I looked for the biaxial strain in the (0001) plane at which the mean nearest-neighbour distance of CdZnS2 (P3m1) reaches 2.419 Å, within 0.002 Å, by calculating it with Stillinger-Weber in LAMMPS. Only 0, +1.5, +3 and +4.5 % can be used as settings.

A first run at 0 % results in 2.395 Å. I found the value to be too low. As stretching a crystal usually moves its atoms apart, the next setting to try was +1.5 %, and it gave 2.407 Å. A linear estimate from the last two points gives about +3.0 %, so I chose the nearest available setting, +3 %. This yields 2.420 Å. The value is within the tolerance, so the search was complete after three runs.

For reference, all of these runs are collected in the following table in the order I made them.

| strain (%) | mean nearest-neighbour distance (Å) |
|---|---|
| 0 | 2.395 |
| 1.5 | 2.407 |
| 3 | 2.420 |